For GaSb (zinc blende), we seek the share of Ga replaced by Al giving a density of 4.214 g/cm³, with a tolerance of 0.070 g/cm³, from PBEsol calculations carried out in VASP. Calculations are available only at 0, 25, 50, 75 and 100 %.

At 25 %, the first calculation yields 5.225 g/cm³.
The value is too high. One run cannot indicate the direction, so we add a second run at 50 %, which gives 4.878 g/cm³.
A straight line through the last two runs reaches the target at about 98 %. The nearest available setting, 100 %, gives 4.209 g/cm³.
The target of 4.214 g/cm³ is thus met within the tolerance, and the search stops here.